This entry seeks a crystal with an effective electron mass of 0.72 mₑ, within 0.02 mₑ, among 10 crystals of four elements. Each candidate is calculated in turn with PBEsol, using VASP.

The minimum direct gap of each candidate is known from earlier calculations and is listed below.

| candidate | structure | minimum direct gap (eV) |
|---|---|---|
| YBiH2O4 | Pm | 3.120 |
| AlGa2BP4 | P3m1 | 0.637 |
| Sr2ZrPbO6 | P4/mmm | 1.270 |
| KAuH2S2 | Pm | 1.226 |
| AlHgNO | Pmma | 1.933 |
| LaAlBi2O6 | R3 | 2.817 |
| Sr2HfTiO6 | P4/m | 2.643 |
| SrTi3Pb2O9 | Amm2 | 2.307 |
| MgZnCdO3 | P-3m1 | 0.944 |
| Mg2Cd2SeS3 | P3m1 | 1.736 |

In earlier results for crystals of four elements, those with a larger minimum direct gap have mostly shown a larger effective electron mass. The search makes use of this.

1. AlHgNO is taken first. Its effective electron mass is 0.59 mₑ.
2. The value lies below the target, so SrTi3Pb2O9, whose minimum direct gap of 2.307 eV is larger, is calculated next, giving 0.73 mₑ.

With the target of 0.72 mₑ met within the tolerance, the search ends here, after two runs, with this crystal.